The search concerns 10 crystals that contain scandium, of which one with a longitudinal speed of sound of 5.699 km/s (within 0.100 km/s) is wanted. Each longitudinal speed of sound is calculated separately with LDA in GPAW 26.7.0.

The mean nearest-neighbour distance of each candidate is known from earlier calculations and is listed below.

| candidate | mean nearest-neighbour distance (Å) |
|---|---|
| ScNiSb (half-Heusler) | 2.581 |
| ScGaCu2 (Heusler) | 2.612 |
| ScPtSb (half-Heusler) | 2.708 |
| ScPdSb (half-Heusler) | 2.697 |
| ScZn (CsCl type) | 2.819 |
| ScGaN2 (R-3m) | 2.149 |
| ScPt (CsCl type) | 2.797 |
| ScAlInN3 (P3m1) | 2.150 |
| Sc4Sb3As (Pm-3m) | 2.826 |
| ScTaO4 (I-4m2) | 1.971 |

Among crystals that contain scandium, a lower longitudinal speed of sound is mostly seen where the mean nearest-neighbour distance is larger, according to earlier results. This guides the selection. The first candidate is ScGaCu2, for which a longitudinal speed of sound of 5.203 km/s is obtained. The result falls short of the target, and a candidate with a smaller mean nearest-neighbour distance is therefore chosen, namely ScNiSb (2.581 Å). It yields 5.697 km/s. The crystal sought is thus found after two runs.